The question: at which biaxial strain in the (001) plane does the Fermi velocity of MnAu2 (I4/mmm) reach 7.85 ×10⁵ m/s, within 0.05 ×10⁵ m/s? Calculations with revPBE in FLEUR MaX-R8.1 answer it. Before these calculations, all structures had been relaxed with PBEsol. Runs are available only at -3, -1.5, 0, +1.5 and +3 %.

The search starts at +1.5 %, which gives 7.97 ×10⁵ m/s. The value lies above the target. One point does not fix the direction. So we try -1.5 % next, which gives 8.46 ×10⁵ m/s. The last step made things worse. Going to +3 % instead, on the other side, gives 7.71 ×10⁵ m/s. +1.5 % and +3 % are neighbouring settings. The target of 7.85 ×10⁵ m/s lies between their results. Neither result is within the tolerance. The closest run is +1.5 %, at 7.97 ×10⁵ m/s. A straight line between the two results reaches the target at about +2.2 %.